**Search for a target effective hole mass among crystals that contain zinc**

Which of 9 crystals that contain zinc has an effective hole mass of 0.383 mₑ, within 0.009 mₑ? The effective hole mass is calculated for one candidate at a time with PBEsol in SIESTA. All structures are those obtained by prior relaxation with HSE06.

For each candidate, the band gap from earlier calculations is as follows.

```
candidate	structure	band gap (eV)
MgZn3Se4	Cc	1.63
Zn2GaAgSe4	I-42m	0.74
Zn4AlGaAg2Se8	Amm2	0.91
ZnAg2SiTe4	I-4	0.72
MgZn2CdS4	I-42m	2.10
Zn2AlAgSe4	I-42m	1.12
Zn4CdSe3S2	R3m	1.31
ZnSiN2	Pna2_1	3.60
MgZnSe2	I-42d	2.00
```

In earlier results for crystals that contain zinc, those with a larger band gap mostly showed a larger effective hole mass. Candidates are chosen with this in mind.

1. The first candidate, ZnAg2SiTe4, gives an effective hole mass of 0.188 mₑ.
2. Too low, so the search turns to a larger band gap, choosing Zn4CdSe3S2 (1.31 eV), which gives 0.268 mₑ.
3. The last two results, joined by a straight line, point to a band gap near 2.16 eV. Among those left, MgZn2CdS4 at 2.10 eV is closest, and it gives 0.436 mₑ.
4. From the last two results, a linear estimate gives a band gap of about 1.85 eV. The closest candidate left is MgZnSe2 (2.00 eV), which gives 0.357 mₑ.

No untried candidate has a band gap between 2.00 eV and 2.10 eV, the interval in which the sought crystal is expected to lie according to the results so far and the rule guiding the search. The search therefore closed with MgZnSe2 as the closest case, at 0.357 mₑ.